Crystals that contain phosphorus: selection by minimum direct gap

Among 16 crystals that contain phosphorus, one with a minimum direct gap of 5.190 eV (tolerance 0.100 eV) is sought. Candidates are calculated one by one using PBE+D3 in GPAW. All structures were first relaxed with PBE and then used as input.

Values of mean atomic mass, available for all candidates, are given in the following table.

```
candidate    structure  mean atomic mass (u)
K3P           P6_3/mmc                 37.07
BaSnP2O8          C2/m                 37.16
AlGa3As2P2          Pm                 55.99
AlGa5P6             Cm                 46.79
AlGa5P6           P3m1                 46.79
CsPH2O4           P2_1                 28.74
AlGa2As2P         P3m1                 57.87
Al6SbAs4P           R3                 51.19
Al2Ga4Sb3P3      P-4m2                 65.92
AlGaTlP3          Imm2                 65.67
AlGa3In2P6          Cm                 54.30
BaCa2AsP          P4mm                 64.68
BaCu2PI           I4mm                 84.46
Ga6SbAs4P           R3                 72.56
Ga3As2P           Imm2                 65.00
GaInAsP           P3m1                 72.61
```

For crystals that contain phosphorus, earlier results link a higher mean atomic mass to a mostly smaller minimum direct gap. The next candidate is chosen on that basis. The search begins with BaCa2AsP, for which the result is 1.844 eV. This is too low, so a crystal with a lower mean atomic mass is next: CsPH2O4, with 28.74 u. It gives 5.217 eV. This crystal meets the target, and no further candidates need to be checked.